**The pressure at which KLiNb2O6 (R32) attains a prescribed lattice parameter c**

This section seeks the pressure for which KLiNb2O6 (R32) attains a lattice parameter c of 13.667 Å, allowing a deviation of 0.020 Å. The lattice parameter c is calculated with PBEsol using VASP. Runs were possible at 0, 4, 8 and 16 GPa only, and the discussion below is confined to these settings.

A first run is made at 16 GPa, yielding 13.418 Å. At 8 GPa, the calculation gives 13.579 Å. This setting was selected because the preceding value was too low and because pressure usually shortens the lattice parameters. A linear estimate based on the last two runs places the target near 3.6 GPa. The closest setting that can be used is 4 GPa, and there the result is 13.663 Å. With this result, the target of 13.667 Å is met within the tolerance, and the search concludes after three runs.